## Which biaxial strain in the (11-20) plane gives MnB2 (P6/mmm) the maximum atomic spin moment we want?

Using PBE in VASP, I look for the biaxial strain in the (11-20) plane at which the maximum atomic spin moment of MnB2 (P6/mmm) equals 1.70 μB, within 0.01 μB. Runs are available at -3.6, -2.4, -1.2 and 0 % and at no other setting.

I begin with 0 %, which yields 1.81 μB.

Because the first setting was already the last one available in its direction, a value that is too high leaves me with one side to search. I pick -2.4 % and obtain 1.71 μB.

This is within the tolerance of the target, so I stop here after two runs.